Problem: which of 10 crystals of two elements has a volume per atom of 18.104 Å³ within 0.400 Å³? The volume per atom is calculated one candidate at a time with HSE06 in the unnamed code.

The following table gives the known mean atomic mass of all candidates.

```
candidate  structure  mean atomic mass (u)
ZnSe             R3m                 72.18
GeO2            Pbcn                 34.88
In2Ni         P4/mmm                 96.11
Ta2N           P-31m                125.30
Mn2Al         I4/mmm                 45.62
Ga2Ru         P4/mmm                 80.17
Y3N2            R-3m                 58.95
CoSi       CsCl type                 43.51
Sc2Se3          Pnma                 65.37
TiC          WC type                 29.94
```

The choice is guided by earlier results for crystals of two elements, in which a higher mean atomic mass was mostly accompanied by a larger volume per atom.

Run 1: In2Ni, 19.511 Å³. Too high. Next: ZnSe, with a lower mean atomic mass (72.18 u). Result: 23.174 Å³. The result for ZnSe moved away from the target, contrary to the rule of thumb, so the mean atomic mass does not determine the outcome alone. The search continues. Since the value lies above the target, CoSi is chosen for its lower mean atomic mass of 43.51 u. It yields 10.494 Å³. From a straight line through the two latest results, the mean atomic mass sought is about 60.72 u, so Y3N2, whose mean atomic mass of 58.95 u is nearest among those remaining, is calculated next. It gives 18.352 Å³. This crystal is the one sought, and the search ends after four runs.